The volume per atom of ScN (rock salt) depends on the strain along [110] under uniaxial stress. Which strain along [110] under uniaxial stress gives 11.35 Å³, within 0.01 Å³? PET-OMat-S calculations in UPET are used to find out. Runs are available only at -3.6, -2.4, -1.2 and 0 %.

First run: -3.6 %, giving 11.27 Å³. So far the value is too low. The search moves to -2.4 % because stretching a crystal usually gives it more volume. Result: 11.35 Å³. This is within the tolerance. The search ends.